## Screening of crystals that contain antimony by longitudinal speed of sound

Among 11 crystals that contain antimony, the aim is to find one whose longitudinal speed of sound equals 4.117 km/s to within 0.050 km/s. Candidates are calculated one after another with SevenNet-l3i5 in SevenNet 0.13.0. The mean atomic mass of each candidate is already known and is listed below.

\begin{tabular}{lrr}
\hline
candidate & structure & mean atomic mass (u) \\
\hline
Cd3Sb2 & Pn-3m & 116 \\
Al2GaInSb4 & R3m & 91 \\
Ga7Sb2As5 & R3m & 79 \\
Al3In5Sb5P3 & Pm & 85 \\
AlIn5Sb2As4 & C222 & 95 \\
Y4Sb2S3 & P-6m2 & 77 \\
Ca3Al2GaSb & Imm2 & 52 \\
VNiSb & half-Heusler & 77 \\
GeSb2Te2Se2 & R-3m & 104 \\
Sr4Sb2O & I4/mmm & 87 \\
AlGa3Sb3P & P3m1 & 79 \\
\hline
\end{tabular}

For crystals that contain antimony, earlier results indicate that the mean atomic mass and the longitudinal speed of sound mostly move in opposite directions: a higher mean atomic mass tends to accompany a smaller value of longitudinal speed of sound. The choice of candidates follows this.

Starting with Al2GaInSb4, the longitudinal speed of sound is found to be 3.514 km/s.

Because the result is too low, Y4Sb2S3 is calculated next. Its mean atomic mass of 77 u is lower, and it yields 4.112 km/s.

The search ends with Y4Sb2S3, whose value of 4.112 km/s meets the target after two runs.